This section searches 11 crystals of space group P2/m for a formation energy of −1.592 eV/atom, with a tolerance of 0.100 eV/atom. We compute the formation energy of one candidate after another with MACE-MPA-0 in MACE. The starting point is the mean nearest-neighbour distance of each candidate, which earlier calculations supply as follows.

```
candidate  mean nearest-neighbour distance (Å)
HfPtP2Cl2                                 2.40
Y6ScAlN8                                  2.36
MnNiPdPt                                  2.68
Hf3TiO8                                   2.04
Al2CoCu                                   2.52
Pb2TeSe                                   3.17
Hf2VN3                                    2.19
Co3PdTe4                                  2.63
NaCr2S4                                   2.45
ZrGe3O8                                   1.94
Zr3TiO8                                   2.06
```

Within crystals of space group P2/m, a crystal with a larger mean nearest-neighbour distance mostly also has a higher formation energy, according to earlier results. The choice of the next candidate rests on this.

1. We take MnNiPdPt first and obtain a formation energy of −0.152 eV/atom.
2. We are above the target and move to Hf2VN3, whose mean nearest-neighbour distance of 2.19 Å is smaller. This gives −1.544 eV/atom.

This crystal matches the target −1.592 eV/atom and ends the search after two runs.